## Which of the crystals of 5 elements meets a band gap target

Of 12 crystals of 5 elements, which reaches a band gap of 0.68 eV (tolerance 0.10 eV)? Each candidate is calculated in turn with PBE in VASP 6.6.1. Known mean nearest-neighbour distance per candidate, taken from previous calculations:

```
candidate            mean nearest-neighbour distance (Å)
CsTiTlAgF6 (F-43m)                                2.2760
Ga2In2Sb2AsP (Pm)                                 2.5455
LuAlGaInO6 (Cm)                                   1.9408
MnCu2SnSe2S2 (Fmm2)                               2.3807
Cu2AuAsSeS3 (Cm)                                  2.3434
ZnCd3PbTe4Se (C222)                               2.7719
Cs2KScV2O8 (P3m1)                                 2.0362
LaYScSbO6 (R3)                                    2.2071
Na2Pb6BiSbO12 (R-3)                               2.2004
AlGa2AsPN (C222_1)                                2.1374
SrLaTlWO6 (F-43m)                                 2.2093
Na2ZrAlBO6 (R3m)                                  1.7841
```

Guide for the search: in crystals of 5 elements, earlier results pair a larger mean nearest-neighbour distance mostly with a smaller band gap. For CsTiTlAgF6, calculated first, the result is 0.00 eV. A smaller mean nearest-neighbour distance should raise the result. Candidate AlGa2AsPN (2.1374 Å) gives 0.70 eV. This crystal meets the target within tolerance, found after two runs. End of search.